**Searching crystals that contain lithium for a target minimum direct gap**

Among 10 crystals that contain lithium, we look for a minimum direct gap of 3.3 eV, with a tolerance of 0.1 eV. The minimum direct gap is calculated with r2SCAN in VASP, one crystal after another. Here are the volumes per atom of the candidates, from calculations done before.

| candidate | volume per atom (Å³) |
|---|---|
| LiN3 (C2/m) | 10.55 |
| Li2SiN2 (I4/mmm) | 13.72 |
| Li4GeCO6 (C2) | 9.70 |
| NaLiTa2O6 (Cmmm) | 11.64 |
| Li4HgP2 (R-3m) | 18.94 |
| Rb2Li2Br2O (I4/mmm) | 24.07 |
| LiGaO2 (Pna2_1) | 10.77 |
| LiHO (R3m) | 7.59 |
| Li2ZrTeO6 (R3) | 10.68 |
| Li6ZnS4 (P6_3mc) | 16.04 |

For crystals that contain lithium, earlier results suggest that as the volume per atom rises, the minimum direct gap tends to fall. That helps in choosing which candidate to try.

The search begins with Li2SiN2. Its calculated minimum direct gap is 2.1 eV. The result is below the target. Next is Li4GeCO6, with a smaller volume per atom of 9.70 Å³, which gives 5.1 eV. A straight line through the last two points reaches the target at a volume per atom near 12.11 Å³. The best match left is NaLiTa2O6, with a volume per atom of 11.64 Å³, which gives 3.3 eV. This is the crystal we were after, which ends the search after three runs.